The task is to find, among 11 crystals of three elements, one with an effective electron mass of 0.87 mₑ, within 0.04 mₑ. Candidates are calculated one by one with PBE in CP2K. The geometries come from an earlier relaxation with PBEsol. The table lists the band gap of each candidate. The values come from earlier calculations.

```json
[
  {"candidate": "LiTaO3", "structure": "C2/m", "band gap (eV)": 4.28},
  {"candidate": "ZrZnN2", "structure": "Ima2", "band gap (eV)": 0.92},
  {"candidate": "Ba3MgS4", "structure": "Pm-3m", "band gap (eV)": 0.71},
  {"candidate": "Sr3Sc2S6", "structure": "I4/mmm", "band gap (eV)": 1.17},
  {"candidate": "LiAlH4", "structure": "I4_1/a", "band gap (eV)": 3.98},
  {"candidate": "Mg3CdO4", "structure": "Pm", "band gap (eV)": 1.73},
  {"candidate": "YGaN2", "structure": "P-3m1", "band gap (eV)": 0.34},
  {"candidate": "LaAl3O6", "structure": "P3m1", "band gap (eV)": 2.39},
  {"candidate": "LaY3O6", "structure": "R3", "band gap (eV)": 4.32},
  {"candidate": "PbPN3", "structure": "Amm2", "band gap (eV)": 0.48},
  {"candidate": "Hf3Si3N8", "structure": "R3", "band gap (eV)": 2.84}
]
```

Among crystals of three elements, earlier results link the two properties. When the band gap is larger, the effective electron mass is mostly larger. The choice follows this. PbPN3 is calculated first. It gives 0.27 mₑ. Too low. Next comes a crystal with a larger band gap, Hf3Si3N8 (2.84 eV). Result: 0.97 mₑ. The last two results define a straight line. It meets the target near a band gap of 2.50 eV. Closest left: LaAl3O6, at 2.39 eV, giving 1.38 mₑ. For LaAl3O6 the value went the wrong way. The rule of thumb failed here. The band gap is not the only factor. The search continues. Since the result is too high, the next candidate has a smaller band gap. This is ZrZnN2, with 0.92 eV. Its result: 0.88 mₑ. The result is within the tolerance. The search ends with this crystal.